Search over biaxial strain in the (0001) plane for a target mean nearest-neighbour distance in GeSiC2 (R3m)

We have been determining, by calculation with PBEsol in Quantum ESPRESSO, which biaxial strain in the (0001) plane gives GeSiC2 (R3m) a mean nearest-neighbour distance of 1.782 Å to within 0.001 Å. The calculations could only be carried out at 0, +0.8, +1.6 and +2.4 %, so the answer has to be read from these settings.

The search opened with a run at 0 %, which gave 1.765 Å.

The value obtained so far was too low, and since stretching a crystal usually moves its atoms apart, the search moved to +0.8 %, which gave 1.772 Å.

Drawing a straight line through the two most recent results puts the target near +1.94 %. We therefore chose +1.6 %, which is as close as the settings allow, and found 1.778 Å.

The last two runs, joined by a straight line, point to about +2.13 %. At +2.4 %, the nearest setting we could use, the calculation gave 1.785 Å.

With the neighbouring settings +1.6 % and +2.4 % bracketing the target of 1.782 Å but neither result within the tolerance, the search concluded without success. Of the two, +2.4 % came nearest, at 1.785 Å. Linear interpolation between them gives an estimate of about +2.06 %.